**Screening crystals of space group Pm-3m for a specified mean nearest-neighbour distance**

Calculations with PET-OMAD-S in UPET are used to find, among 12 crystals of space group Pm-3m, one whose mean nearest-neighbour distance equals 2.32 Å within 0.04 Å. One candidate is calculated at a time. The mean atomic mass, known for all candidates, is given in the table below.

| candidate | mean atomic mass (u) |
|---|---|
| RbNa3Br4 | 59.26 |
| Sc4BiSb3 | 94.26 |
| Cs3KBr4 | 94.68 |
| Y4SbP3 | 71.29 |
| La4SbP3 | 96.29 |
| Sc4Sb3P | 72.01 |
| NbV3C4 | 36.72 |
| LaY3Se4 | 90.19 |
| Mg4SeO3 | 28.02 |
| Sc4SbP3 | 49.31 |
| HfV3C4 | 47.42 |
| Na3LiH4 | 9.99 |

For crystals of space group Pm-3m, earlier results indicate that mean atomic mass and mean nearest-neighbour distance mostly rise together. Candidates with a higher mean atomic mass are therefore expected to have a larger mean nearest-neighbour distance. The search starts with Cs3KBr4, which gives 3.54 Å. The value is above the target. Next comes a crystal with a lower mean atomic mass: Na3LiH4, at 9.99 u. Its result is 2.32 Å. As the result falls within the tolerance, this crystal is the one the search was for.